I want the biaxial strain in the (010) plane at which ZrTi9Ge6 (Amm2) has a density of 5.88 g/cm³, to within 0.01 g/cm³. To find it, I run PET-OMat-S calculations in UPET 0.3.1. Only the following settings can be computed: -1.6, -0.8, 0, +0.8 and +1.6 %.

A first run at 0 % yields 6.01 g/cm³.

+1.6 % is the next setting I try, because the value is too high and stretching a crystal usually lowers its density. It yields 5.88 g/cm³. I am now within the tolerance of the target and stop after two runs.